Search over 12 films that contain tantalum. Target density of states near the Fermi level: 0.63 states/eV per atom within 0.02 states/eV per atom. Each candidate is a separate PBEsol calculation in the unnamed code.

For each candidate, the mean nearest-neighbour distance is already known from earlier calculations. The values are:

| candidate | crystal structure | film | mean nearest-neighbour distance (Å) |
|---|---|---|---|
| Mg2TaPt3(110) | P4/mmm | 8.1 Å | 2.702 |
| Ta3WMo(100) | – | 7 Å, Mo at the surface | 2.636 |
| TaSi3Ge2C2(11-20) | P3m1 | 8.4 Å | 2.034 |
| Ta2N(10-11) | P-31m | 10.0 Å | 2.086 |
| TaVC2(10-10) | R-3m | 3.5 Å | 2.027 |
| Zr4Ta6C5(11-20) | – | 8 Å, Zr at the surface | 2.136 |
| TiTaSi2Ge2(100) | C2 | 6.4 Å | 2.564 |
| HfTaC2(11-20) | R-3m | 9.6 Å | 2.164 |
| TaNbRu2(110) | P4/mmm | 4.3 Å | 2.595 |
| Ta8Pd(100) | I4/mmm | 14.4 Å | 2.779 |
| Ta2NbC3(001) | Immm | 4.7 Å | 2.166 |
| Ta2Nb3CN4(110) | I4/mmm | 6.6 Å | 2.112 |

The search relies on earlier results for films that contain tantalum. In these, the density of states near the Fermi level is mostly higher where the mean nearest-neighbour distance is larger. The first candidate is TaVC2(10-10). Its density of states near the Fermi level comes out as 0.59 states/eV per atom. The value is too low, so the search moves to a larger mean nearest-neighbour distance. Ta2N(10-11) has 2.086 Å, and its result is 0.63 states/eV per atom. This is the crystal that was looked for. The search ends here.